Here we search for the biaxial strain in the (0001) plane that gives WMoTe4 (P-6m2) a minimum direct gap of 0.73 eV, within 0.01 eV, using optB88-vdW in SIESTA. Keep in mind that runs can be done at 0, +1, +2 and +3 % and nowhere in between.

A first run at 0 % gives 0.82 eV. The first result, taken at an end of the range, was too high. That leaves settings on one side only, so we go on with +1 %, which yields 0.75 eV. Closer, but not there yet, so the next run goes on to +2 %: 0.69 eV. The target 0.73 eV falls between the results of the neighbouring settings +1 % and +2 %. Both are outside the tolerance, so no setting succeeds. The nearest is +1 % with 0.75 eV, and a line through both results crosses the target at roughly +1.3 %.